# Finding a crystal with a set formation energy among crystals that contain titanium

We search 8 crystals that contain titanium for a formation energy of -2.17 eV/atom within 0.07 eV/atom, calculating each candidate separately with MACE-MPA-0 in MACE 0.3.16.

From earlier calculations, the mean nearest-neighbour distance of every candidate is known:

```json
[
  {"candidate": "TiBiO3", "structure": "R3m", "mean nearest-neighbour distance (Å)": 2.05},
  {"candidate": "La2MgTiO6", "structure": "P4/mmm", "mean nearest-neighbour distance (Å)": 2.09},
  {"candidate": "Ti4Ni2PdPtSi4", "structure": "Pm", "mean nearest-neighbour distance (Å)": 2.44},
  {"candidate": "Ti2SnPbO6", "structure": "P4mm", "mean nearest-neighbour distance (Å)": 1.98},
  {"candidate": "CaTiS3", "structure": "I4/mcm", "mean nearest-neighbour distance (Å)": 2.51},
  {"candidate": "HfTi3Al2C2", "structure": "P3m1", "mean nearest-neighbour distance (Å)": 2.32},
  {"candidate": "TiTaNb2Ru4", "structure": "Amm2", "mean nearest-neighbour distance (Å)": 2.68},
  {"candidate": "TiNbSe4", "structure": "Pmn2_1", "mean nearest-neighbour distance (Å)": 2.55}
]
```

Earlier results for crystals that contain titanium show that those with a larger mean nearest-neighbour distance mostly have a higher formation energy. This guides the choice among the candidates.

First, we calculate HfTi3Al2C2 and obtain -0.71 eV/atom. Since the value is too high, we move to a smaller mean nearest-neighbour distance and calculate Ti2SnPbO6 (1.98 Å), which yields -2.48 eV/atom. The last two results, joined by a straight line, point to a mean nearest-neighbour distance of about 2.04 Å. Of the candidates left, TiBiO3 lies closest with 2.05 Å. It gives -2.17 eV/atom. This crystal reaches the target of -2.17 eV/atom within the tolerance, and the search stops.